## Search among crystals that contain nitrogen for a crystal with a set Young's modulus

The question addressed is which of 13 crystals that contain nitrogen has a Young's modulus of 309.0 GPa, within 10.0 GPa. The Young's modulus is calculated one candidate at a time with MACE-MPA-0 in MACE.

Below, the candidates are listed together with their volume per atom, known from earlier calculations.

```
candidate,structure,volume per atom (Å³)
ZrHf2TiN4,Cm,11.35
Hf2TeN2,Immm,18.90
Sc2GaInN4,I4/mmm,11.51
Zr3VCN3,Amm2,11.55
MnFe3N,P4/mmm,10.56
Ga6Sb2P3N,P3m1,21.88
NbMoN2,P6_3/mmc,10.39
Mn2Ni3Pd3N2,P4mm,12.38
Sc2AlGa3P5N,P31m,20.63
Sc4AlIn3N8,Pm,11.69
Ga3AsPN,P3m1,18.71
SrCa3Zn2N4,Amm2,17.11
Ti2CrN3,C2/c,9.10
```

Earlier results for crystals that contain nitrogen show that those with a larger volume per atom mostly have a lower Young's modulus. This trend is used to guide the choice of candidates.

A first calculation was made for Mn2Ni3Pd3N2, giving 141.0 GPa.

Since the result was too low, Ti2CrN3 was chosen next for its smaller volume per atom of 9.10 Å³. A value of 311.8 GPa was obtained.

This crystal is therefore taken to be the one sought, and the search is concluded after two runs.